At which biaxial strain in the (100) plane does the density of Si4Ge3Sn4C5 (Pm) come to 5.307 g/cm³, within 0.010 g/cm³? We answer this with calculations using r2SCAN in the unnamed code. Calculations were possible only at -2.25, -1.5, -0.75 and 0 %.

At 0 %, the first calculation gives 5.287 g/cm³.

The value so far is too low. Since stretching a crystal usually lowers its density, the next setting should lie on the side that corrects this, so we try -0.75 %, which gives 5.342 g/cm³.

The search ends without a match. The target of 5.307 g/cm³ falls between the results for the neighbouring settings -0.75 % and 0 %, but both miss it by more than the tolerance. Of the two, 0 % comes closest with 5.287 g/cm³, and a straight line between them meets the target at about -0.27 %.